Screening crystals of two elements for a set value of effective hole mass

Which of 12 crystals of two elements has an effective hole mass of 2.229 mₑ, within 0.100 mₑ? The effective hole mass is calculated with rev-vdW-DF2 in VASP, one candidate at a time.

For each candidate, the minimum direct gap is already available from previous calculations.

| candidate | minimum direct gap (eV) |
|---|---|
| GeF2 (P2_12_12_1) | 4.4 |
| B2Se3 (R-3c) | 0.9 |
| ClF3 (Cmc2_1) | 2.7 |
| PbS (rock salt) | 0.4 |
| PbS (Cmcm) | 1.1 |
| Ge5O6 (P2_1/c) | 2.2 |
| MoS3 (Pnma) | 0.9 |
| RuO4 (P-43n) | 2.3 |
| AsS (C2/c) | 1.5 |
| MoSe2 (P6_3/mmc) | 1.4 |
| MgCl2 (R-3m) | 5.4 |
| Sb2O3 (Fd-3m) | 3.2 |

Among crystals of two elements, a larger minimum direct gap has mostly gone with a larger effective hole mass in earlier results. The choice of candidates follows this. B2Se3 is calculated first and gives an effective hole mass of 0.457 mₑ. Since the value is too low, the search moves to a larger minimum direct gap. Sb2O3, with 3.2 eV, gives 2.237 mₑ. Sb2O3 gives 2.237 mₑ and satisfies the requirement. In total, two runs were made.